Finding the biaxial strain in the (001) plane at which TiO2 (rutile) reaches a chosen volume per atom

Calculations with PBE in VASP 6.6.1 are used to find out which biaxial strain in the (001) plane brings the volume per atom of TiO2 (rutile) to 10.454 Å³, to within 0.040 Å³. It should be kept in mind that runs are possible only at -3, -1.5, 0, +1.5 and +3 %.

The value at 0 %, the first setting tried, is 10.679 Å³.

Because stretching a crystal usually gives it more volume, and the value at this point is too high, it makes sense to move to −1.5 %. This run gave 10.466 Å³.

This meets the target of 10.454 Å³ within the tolerance, and the search ends.